The task is to determine the pressure that brings the band gap of CdTe (wurtzite) to 0.654 eV ± 0.006 eV, by calculations with PBE in Quantum ESPRESSO. The accessible settings are limited to 0, 0.5, 1 and 1.5 GPa.

Starting at 0 GPa, the calculation returns 0.613 eV. A value too low at the extreme setting leaves settings on one side only. Of these, 0.5 GPa comes next. Its result is 0.653 eV. This meets the tolerance. The search is complete.